We search for the biaxial strain in the (0001) plane that brings the minimum direct gap of SiSn (P-6m2) to 0.638 eV within 0.020 eV, using r2SCAN in GPAW 26.7.0. We can run calculations only at -2.4, -1.6, -0.8 and 0 %.

The search begins at 0 %, which gives 0.405 eV. The search opens at the extreme end of the range, and the result there is too low. That leaves settings on one side only. We run −1.6 % next and obtain 0.634 eV. This lies within the tolerance around the target of 0.638 eV, so the search stops after two runs.